Matching the density of Mo2TeS3 (Imm2) to a goal through the strain along [100] under uniaxial stress

At what strain along [100] under uniaxial stress does the density of Mo2TeS3 (Imm2) come to 6.036 g/cm³, within 0.006 g/cm³? Calculations with PBE+D3(BJ) in VASP 6.6.1 answer this. The available settings are limited to -1.6, -0.8, 0, +0.8 and +1.6 %.

Our first try is at +1.6 %, which gives 5.945 g/cm³.

Our current value is too low, and stretching a crystal usually lowers its density. The search therefore moves to +0.8 %, which gives 5.972 g/cm³.

A linear estimate from the last two runs points to about -1.10 %. The nearest setting we can use is -0.8 %, and it gives 6.033 g/cm³.

The result is close enough to the target, so we are done after three runs.